We searched for the biaxial strain in the (0001) plane that brings the volume per atom of WSe2 (P6_3/mmc) to 21.44 Å³ within 0.06 Å³, calculating each setting with r2SCAN+rVV10 in VASP 6.6.1. The available runs are restricted to -1.2, 0, +1.2 and +2.4 %, and intermediate settings were not computed.

At 0 %, the starting point, the result is 20.67 Å³. Given that stretching a crystal usually gives it more volume, a value that is too low points toward +1.2 %, and the run there gave 21.06 Å³. A linear estimate from the last two runs points to about +2.4 %. We used +2.4 %, as near to this as possible, and found 21.44 Å³. That is close enough to the target, 21.44 Å³, and the search stops here after three runs.